## Selection among crystals of three elements by effective hole mass

We search 9 crystals of three elements for an effective hole mass of 0.21 mₑ, allowing a tolerance of 0.03 mₑ. Each candidate is treated individually with GPAW at the PBE level.

For each candidate, the band gap has been determined in earlier calculations. These values are collected below.

<table>
<tr><th>candidate</th><th>structure</th><th>band gap (eV)</th></tr>
<tr><td>MgSnP2</td><td>I-42d</td><td>1.20</td></tr>
<tr><td>Zn4Te3Se</td><td>P3m1</td><td>0.62</td></tr>
<tr><td>Al3As2P</td><td>C222_1</td><td>1.49</td></tr>
<tr><td>CdPbSe2</td><td>P-4m2</td><td>0.74</td></tr>
<tr><td>CuAuI2</td><td>P3m1</td><td>0.30</td></tr>
<tr><td>TiSiS4</td><td>P2</td><td>0.98</td></tr>
<tr><td>Si4SnC5</td><td>Imm2</td><td>0.93</td></tr>
<tr><td>InBN2</td><td>R3m</td><td>0.81</td></tr>
<tr><td>InBiF4</td><td>P2_1</td><td>3.09</td></tr>
</table>

Within crystals of three elements, a larger band gap has mostly been found together with a larger effective hole mass in previous results, and this observation informs which candidate is examined next. The search starts with Al3As2P, which gives 0.27 mₑ. The result being too high, the search proceeds to MgSnP2, whose band gap of 1.20 eV is smaller. It returns 0.25 mₑ. A straight line through the last two results places the target at a band gap of about 0.62 eV. Among the remaining candidates, Zn4Te3Se (0.62 eV) comes closest and gives 0.21 mₑ. Accordingly, this is the crystal in question, and the search ends here.